In this section I try to find which of 16 crystals that contain oxygen has a bulk modulus of 171.14 GPa to within 5.00 GPa, calculating the bulk modulus of one candidate after another with PET-OMat-S in UPET 0.3.1.

The volume per atom of each candidate is already known from earlier calculations and is listed in the table below.

| candidate | structure | volume per atom (Å³) |
|---|---|---|
| BaSrMgReO6 | F-43m | 13.196 |
| ZrMn2SnO6 | R3 | 12.429 |
| Ti2AlFeO6 | R-3 | 10.705 |
| SrTiO3 | cubic perovskite | 12.259 |
| NbVO4 | I4_1md | 11.646 |
| Mg3CdO4 | Cm | 13.328 |
| CaFe4HgO8 | R3m | 12.532 |
| Ti3VO8 | C2/m | 10.614 |
| Sr2MnSnO6 | P4/mmm | 12.861 |
| SrCaCo2O4 | P4/mmm | 13.123 |
| CdCu3O4 | P3m1 | 12.810 |
| HfV2IrO8 | C2/m | 11.109 |
| Zr2HfMoO8 | Pmm2 | 11.117 |
| TiMn2SnO6 | R3 | 11.937 |
| WSiGe2O8 | Cmm2 | 9.972 |
| YNbO4 | Cmmm | 13.659 |

Earlier results for crystals that contain oxygen show that those with a larger volume per atom mostly have a lower bulk modulus, and this trend was used to guide the choice of candidates. The search begins with SrCaCo2O4, for which the calculation gives 99.67 GPa. This is too low, so the next candidate should have a smaller volume per atom: Zr2HfMoO8, with a volume per atom of 11.117 Å³, which gives 172.41 GPa. That is within the tolerance, which identifies this crystal as the one being searched for.